Control of volume per atom in ScGe2SbTe5 (P3m1) by biaxial strain in the (0001) plane

For ScGe2SbTe5 (P3m1), we seek the biaxial strain in the (0001) plane that yields a volume per atom of 27.87 Å³ to within 0.06 Å³, by means of LDA calculations in VASP. No settings other than -2, -1, 0, +1 and +2 % were included in the calculations.

An initial run at 0 % yields 27.57 Å³. The present value is too low. Because stretching a crystal usually gives it more volume, the appropriate next setting is +1 %, and this yields 27.90 Å³. As this matches 27.87 Å³ within the tolerance, the procedure is complete after two runs. The interpolated setting for exactly 27.87 Å³ is approximately +0.91 %.